This section records a search for the biaxial strain in the (001) plane at which the minimum direct gap of Si2Ge3SnN8 (Pm) equals 2.122 eV to within 0.010 eV. All runs used PBEsol in ABINIT. Only the settings 0, +1, +2 and +3 % are open to calculation here.

I started at 0 %, which gives 2.183 eV. My first run used a setting at one end of the range, and its value came out too high. That leaves only the settings on one side, so I ran +1 % next. It gives 2.124 eV. This is within the tolerance, so I ended the search here.